For ZnCd5Te3Se3 (Cm), find the share of Cd replaced by Hg that gives a Debye temperature of 134.87 K, to within 1.00 K. You compute each setting with SevenNet-l3i5 in SevenNet 0.13.0. You can run the calculation only at 0, 20, 60, 80 and 100 %.

A first calculation at 100 % gives 132.27 K. Since the first run sits at an end of the available range and falls short of the target, the search continues on the one side that is left. The next run uses 60 % and gives 142.43 K.

Between 60 % and 100 % the value crosses the target, so 80 % comes next. It gives 138.18 K. No setting reaches the target of 134.87 K. The neighbouring settings 80 % and 100 % give results on either side of it, but neither lies within the tolerance. The closer one is 100 %, with 132.27 K. A straight line between the two results crosses the target at about 91 %.

The following table gathers the runs described above, in the order in which they ran.

```
share replaced (%)  elastic Debye temperature (K)
100                                        132.27
60                                         142.43
80                                         138.18
```